**Strain along [11-20] under uniaxial stress required for a target volume per atom in Hf (hcp)**

Target: a volume per atom of 22.34 Å³ for Hf (hcp), within 0.01 Å³. Parameter: strain along [11-20] under uniaxial stress. Method: PBE in VASP 6.6.1. Only the settings -1, 0, +1 and +2 % can be run.

A first calculation at 0 % yields 22.44 Å³. The last value is too high. Because stretching a crystal usually gives it more volume, the search moves to -1 %. The result there is 22.34 Å³. This is within the tolerance, and the search ends.